# Finding the biaxial strain in the (11-20) plane that gives ZnTe (P6_422) a wanted band gap

At which biaxial strain in the (11-20) plane does the band gap of ZnTe (P6_422) reach 0.885 eV, within 0.005 eV? We answer this with r2SCAN calculations in VASP. Keep in mind that runs can be done at -3.6, -2.4, -1.2 and 0 % and nowhere in between.

The search begins at 0 %, which gives 0.990 eV. The first result, taken at an end of the range, was too high. That leaves settings on one side only, so we go on with -2.4 %, which yields 0.943 eV. The step helped but was too short. Continuing to -3.6 % gives 0.886 eV. That is close enough to 0.885 eV, so we stop.